Selecting from crystals that contain indium by maximum zone-centre phonon frequency without LO shift

Among 11 crystals that contain indium, the search looks for a maximum zone-centre phonon frequency without LO shift of 659.6 cm⁻¹, within 20.0 cm⁻¹. Each candidate receives its own calculation with SevenNet-l3i5 in SevenNet 0.13.0.

Earlier calculations provide the volume per atom of every candidate. The table shows these values.

| candidate | structure | volume per atom (Å³) |
|---|---|---|
| In2NiSn | P3m1 | 22.2 |
| AlIn3Cu4O8 | C2/m | 13.2 |
| Sc2GaInSe6 | P-3m1 | 26.8 |
| Mn3In2Re3C2 | P4mm | 13.6 |
| NaInSnO4 | Pmc2_1 | 13.1 |
| InAg9SnSb | P4mm | 19.6 |
| Al3InO6 | R3 | 9.7 |
| Y2ScInN4 | I4/mmm | 13.7 |
| AlGa2InO6 | R3 | 10.4 |
| Al2In3Sb3As2 | Imm2 | 31.2 |
| In2CdGeO6 | P-6m2 | 13.6 |

Earlier results for crystals that contain indium show that those with a larger volume per atom mostly have a lower maximum zone-centre phonon frequency without LO shift. This guides the choice of candidates.

The first candidate is Al2In3Sb3As2. Its maximum zone-centre phonon frequency without LO shift is 302.4 cm⁻¹. That is too low, so the next candidate has a smaller volume per atom: In2NiSn, with a volume per atom of 22.2 Å³. It gives 197.5 cm⁻¹. Against the rule of thumb, In2NiSn lands further from the target. The volume per atom is not all that counts. Since the value lies below the target, the search picks Al3InO6, whose volume per atom of 9.7 Å³ is smaller. It gives 693.5 cm⁻¹. A straight line through the last two results puts the target at a volume per atom of about 10.6 Å³. Among the remaining candidates, AlGa2InO6 comes nearest (10.4 Å³) and gives 647.4 cm⁻¹. This crystal is the one the search looks for, so the search stops here.